# Which pressure brings the lattice parameter b of WMo2N3 (Cmc2_1) to a set value

The question is which pressure gives WMo2N3 (Cmc2_1) a lattice parameter b of 14.64 Å, to within 0.01 Å, and it is answered by PBEsol calculations in Quantum ESPRESSO. Calculations are available only at 0, 2.5, 5, 7.5 and 10 GPa, so the answer has to be chosen from among these settings.

Starting at 7.5 GPa, the result is 14.61 Å. As the value we have is too low, we use the fact that pressure usually shortens the lattice parameters to decide where to go next. This points to 2.5 GPa, for which the calculation gives 14.67 Å. On a straight line through the last two points, the target lies at about 5.0 GPa. The closest setting we can use is 5 GPa, and there the result is 14.64 Å. This is within the tolerance, so the search ends here after three runs.

Each run mentioned above appears once in the table that follows, in the order it was done.

```
pressure (GPa)  b (Å)
7.5             14.61
2.5             14.67
5               14.64
```